Task: find, among 9 crystals that contain tungsten, a crystal whose formation energy is -0.2156 eV/atom (tolerance 0.0400 eV/atom). Method: PBEsol, program: CP2K 2026.2, one candidate per run.

Known in advance for every candidate: the mean atomic mass.

| candidate | structure | mean atomic mass (u) |
|---|---|---|
| HfTiW2Mo2 | Imm2 | 130.99 |
| Zr3Co2WSi3 | Amm2 | 73.29 |
| TiWSN | P-6m2 | 69.44 |
| Re2WO9 | P-3m1 | 58.35 |
| Ta2WN3 | P3 | 97.96 |
| NbW2CN2 | Pm | 83.44 |
| NbWMo2 | F-43m | 117.16 |
| W2Mo | I4/mmm | 154.54 |
| ReW3 | P4/mmm | 184.43 |

The choice is guided by earlier results for crystals that contain tungsten: in these, a higher mean atomic mass mostly comes with a higher formation energy.

We start with HfTiW2Mo2. The result is -0.0551 eV/atom.

The last result is too high, so the next candidate has a lower mean atomic mass: Ta2WN3, with 97.96 u. It gives -1.1149 eV/atom.

From the last two results, a straight line places the target near a mean atomic mass of 125.99 u. Nearest among those left: NbWMo2 (117.16 u). Result: -0.0631 eV/atom.

The search ends without a match. From the results so far and the rule that guided the search, the wanted crystal should have a mean atomic mass between 97.96 u and 117.16 u, but none of the untried candidates falls in that interval. The closest result was that of NbWMo2, at -0.0631 eV/atom.